Which of the crystals that contain carbon has the wanted effective electron mass

Which of 11 crystals that contain carbon gives an effective electron mass of 0.662 mₑ? We accept results within 0.020 mₑ. Calculations use rSCAN in VASP, one candidate at a time. All calculations start from structures relaxed with PBEsol.

The band gap of every candidate is already known from earlier calculations. Here they are.

```
candidate  structure  band gap (eV)
CaCO3           R-3c           5.68
CdCO3           Pnma           2.89
SrCO3           Pnma           4.98
ZnCO3           R-3c           4.32
AlC2N         P222_1           0.90
SiC              R3m           2.24
Sc3C2Cl        P-3m1           0.70
Si7GeC8          R3m           1.90
TiSi6C7          R3m           1.11
CaZnC2O6         R-3           4.71
BaCO3           Pnma           4.95
```

In earlier results for crystals that contain carbon, candidates whose band gap is larger mostly have an effective electron mass that is larger. We rely on this when choosing.

1. First up is CaCO3, with an effective electron mass of 1.898 mₑ.
2. Above target. The next choice is Sc3C2Cl, with a smaller band gap of 0.70 eV. Its result is 0.407 mₑ.
3. A linear estimate from the last two points suggests a band gap near 1.55 eV. The closest remaining crystal is Si7GeC8, at 1.90 eV. The result is 0.462 mₑ.
4. The value falls short. CdCO3 has a larger band gap, namely 2.89 eV. We calculate it and get 0.607 mₑ.
5. This is too low. So we pick a crystal with a larger band gap: ZnCO3, at 4.32 eV. It gives 0.698 mₑ.

Result: no match found. The search rule and the data so far put the band gap of the wanted crystal between 2.89 eV and 4.32 eV. Every remaining candidate falls outside that range. Closest result: ZnCO3, 0.698 mₑ.